**Share of V replaced by Ta needed for a given maximum zone-centre vibration frequency in VB2 (P6/mmm)**

This search varies the share of V replaced by Ta for VB2 (P6/mmm). The target is a maximum zone-centre vibration frequency of 806 cm⁻¹, give or take 7 cm⁻¹. The calculations use r2SCAN in the unnamed plane-wave code. The runs are limited to 0, 33.3, 66.7 and 100 %.

We start at 0 %. The result is 945 cm⁻¹. The first run sat at the edge of the available settings. Its value came out too high. All remaining candidates lie on one side, and 66.7 % is next. It yields 875 cm⁻¹.

The last change was in the right direction. It was too small, so 100 % comes next. It yields 802 cm⁻¹. The tolerance is met, so the search ends. It took three runs in total.